We run GPAW with PBEsol at several values of the strain along [100] under uniaxial stress until the volume per atom of WC (Cmcm) lies within 0.005 Å³ of 10.926 Å³. Runs are possible only at -3.6, -2.4, -1.2 and 0 %, and the search therefore stays within this set.

We begin with a run at 0 %. It gives 10.979 Å³.
The current value is too high. Since stretching a crystal usually gives it more volume, the search moves to -2.4 %, which gives 10.924 Å³.
That meets the tolerance, so no further run is needed.